Which of 14 crystals of space group Pmn2_1 has a minimum direct gap of 1.79 eV, within 0.06 eV? The minimum direct gap is calculated with r2SCAN in GPAW 26.7.0, one candidate at a time. Earlier calculations give the formation energy of each candidate:

\begin{tabular}{lr}
\hline
candidate & formation energy (eV/atom) \\
\hline
Si2Ge3Sn & 0.05 \\
GaAlN2 & -1.11 \\
GaAlAs2 & -0.54 \\
TiWO5 & -2.64 \\
Pb2SeS & -0.67 \\
CuAgSb2Se4 & -0.23 \\
AlCuS2 & -0.89 \\
In2AsP & -0.39 \\
YTi2CuO6 & -2.99 \\
GaAgHg2S4 & -0.45 \\
Cd2TeSe & -0.64 \\
Cu3AsS4 & -0.30 \\
CdSnO2 & -1.12 \\
B2PN & -0.35 \\
\hline
\end{tabular}

Among crystals of space group Pmn2_1, a higher formation energy has mostly gone with a smaller minimum direct gap in earlier results, and the search uses this as a guide.

The first candidate is CdSnO2, with a minimum direct gap of 1.10 eV. To raise the result, a crystal with a lower formation energy is taken: TiWO5 (-2.64 eV/atom). Its result is 1.84 eV. Its result meets the target of 1.79 eV within the tolerance, and the search among the crystals ends.